To find the biaxial strain in the (010) plane giving Nb7MoN8 (Pmm2) a density of 8.423 g/cm³ (tolerance 0.020 g/cm³), a series of PBE calculations was carried out in VASP. Results can only be obtained for -1.6, -0.8, 0, +0.8 and +1.6 %.

The search begins at -0.8 %, which gives 8.470 g/cm³.

At this stage the result is too high. It is known that stretching a crystal usually lowers its density, so the search moved to +0.8 %, which gave 8.280 g/cm³.

Since the target falls between the values at -0.8 % and +0.8 %, 0 % is tried next. It gives 8.374 g/cm³.

The search stops here with no setting inside the tolerance. Between the neighbouring settings -0.8 % and 0 % the result passes 8.423 g/cm³, and a straight line through the two results reaches it at roughly -0.41 %. The closest actual result is that of -0.8 %, 8.470 g/cm³.